On finding a specified band gap among crystals that contain oxygen

Among 12 crystals that contain oxygen, we seek a crystal whose band gap equals 2.6 eV to within 0.2 eV. Candidates are calculated one after the other with PBEsol, using GPAW 26.7.0. The geometries on which these values rest were obtained by relaxation with r2SCAN.

For all candidates the mean atomic mass is available in advance. It is listed below.

| candidate | structure | mean atomic mass (u) |
|---|---|---|
| MgCdW2O8 | P2 | 53 |
| BeO | P4_2/mnm | 13 |
| InP3O9 | Cc | 27 |
| Sr3ZrTi2O9 | Cmmm | 40 |
| ZrTiO4 | I-4m2 | 34 |
| TiTaNbVO8 | Pm | 42 |
| TiO2 | P3_221 | 27 |
| Ba2SnO4 | I4/mmm | 65 |
| Al2SiO5 | Pnma | 20 |
| Mg2TiSiO6 | R3 | 22 |
| Ag2CO3 | P2_1/m | 46 |
| Ti6NO2 | P-31m | 37 |

The selection relies on a trend found earlier for crystals that contain oxygen: a higher mean atomic mass mostly accompanies a smaller band gap. The first candidate is MgCdW2O8, whose band gap comes out as 2.9 eV. The value lies above the target. Choosing a higher mean atomic mass, the next candidate is Ba2SnO4 at 65 u, giving 2.7 eV. The crystal sought has thereby been found, after two runs in total.